### Search for a target formation energy among crystals that contain zinc

Which of 14 crystals that contain zinc has a formation energy of −0.647 eV/atom, within 0.090 eV/atom? To answer this, the formation energy is calculated for one candidate at a time with revPBE in SIESTA. Known from earlier calculations, the volume per atom of the candidates is as follows.

```
candidate,volume per atom (Å³)
MgZnF4 (Cmmm),12.41
Na2Zn (I4/mcm),27.85
Mg2Zn (P-6m2),20.05
ZnS (rock salt),17.36
ZnSiN2 (P3m1),10.97
ZnFeO2 (C2/m),10.32
Zn5Te4Se (C2/m),23.50
ScZn2Ru (Heusler),15.76
YZnSiN3 (Cc),12.88
Zn2CdPb (F-43m),22.88
Zn2SeS (P-6m2),18.43
ZnSnN2 (P3m1),14.57
MgZnSi2O6 (Cm),10.01
SrZnOsO4 (I4mm),13.55
```

Previous results show a trend within crystals that contain zinc: a larger volume per atom mostly goes with a higher formation energy. The search uses this to choose.

For the first candidate, ZnSiN2, the formation energy comes out as −0.464 eV/atom.

Too high a result leads to MgZnSi2O6, a candidate with a smaller volume per atom (10.01 Å³). The calculation gives −2.135 eV/atom.

The value is below the target. Moving to a larger volume per atom, the search turns to ZnFeO2 (10.32 Å³), which gives −1.165 eV/atom.

The search ended without a match. Based on the results gathered and the rule that guided the search, the wanted crystal was expected to have a volume per atom between 10.32 Å³ and 10.97 Å³, yet none of the untried candidates fell within that range. The closest result was that of ZnSiN2, at −0.464 eV/atom.